Selecting among crystals of space group R32 by formation energy

The search covers 15 crystals of space group R32 for a formation energy of -2.16 eV/atom ± 0.10 eV/atom. Each candidate is calculated separately with r2SCAN in the unnamed plane-wave code.

Earlier calculations give the mean nearest-neighbour distance for each candidate:

| candidate | mean nearest-neighbour distance (Å) |
|---|---|
| InAu6Bi5 | 2.8616 |
| Au5Sn | 2.9298 |
| SrGeO3 | 2.0237 |
| In5Sn | 3.2788 |
| SrSc2NbO6 | 2.0070 |
| Ti3Al2W3 | 2.5680 |
| VW2N3 | 2.1333 |
| Ti3Ta3Al2 | 2.6359 |
| Pd5Sn | 2.7904 |
| GaInTe3 | 2.8548 |
| HfAl2PbO6 | 1.9704 |
| InAu5 | 2.9095 |
| Nb3Al2W3 | 2.6070 |
| TaW2N3 | 2.1991 |
| BaSc2B2O7 | 1.6188 |

Earlier results for crystals of space group R32 mostly pair a larger mean nearest-neighbour distance with a higher formation energy. The next candidate is chosen on that basis.

1. The first candidate is Ti3Ta3Al2, with a formation energy of -0.19 eV/atom.
2. The value is too high. HfAl2PbO6, whose mean nearest-neighbour distance is smaller at 1.9704 Å, gives -2.78 eV/atom.
3. A straight line through the last two results puts the target at a mean nearest-neighbour distance of about 2.1297 Å. Closest among those left is VW2N3 (2.1333 Å), which gives -0.64 eV/atom.
4. The last two results, joined by a straight line, point to a mean nearest-neighbour distance of about 2.0176 Å. Next is SrGeO3 (2.0237 Å): -2.14 eV/atom.

That meets the target within the tolerance. This crystal is the one sought, and the search ends here.